Which of 8 crystals that contain mercury has a Fermi velocity of 9.71 ×10⁵ m/s, within 0.20 ×10⁵ m/s? The Fermi velocity is calculated for one candidate at a time with PBE in SIESTA 5.4.2. Before these calculations, all structures were relaxed with PBEsol.

The mean atomic mass of each candidate is already known and is listed below.

\begin{tabular}{lr}
\hline
candidate & mean atomic mass (u) \\
\hline
LuHg (CsCl type) & 187.78 \\
MnNi2Hg (Heusler) & 93.23 \\
In2Hg (I4/mmm) & 143.41 \\
AgHgBrCl (P3m1) & 105.95 \\
NaHg2 (P6/mmm) & 141.39 \\
SrHg (CsCl type) & 144.11 \\
AlHgO2 (R-3m) & 64.89 \\
CaLiAlHg (F-43m) & 68.65 \\
\hline
\end{tabular}

For crystals that contain mercury, previous results link a higher mean atomic mass to a higher Fermi velocity in most cases, which informs the next choice.

First calculated: AlHgO2, at 3.58 ×10⁵ m/s.

The result falls short of the target. Next is a crystal with a higher mean atomic mass, NaHg2 (141.39 u), which gives 9.79 ×10⁵ m/s.

It matches the target of 9.71 ×10⁵ m/s. Search complete after two runs.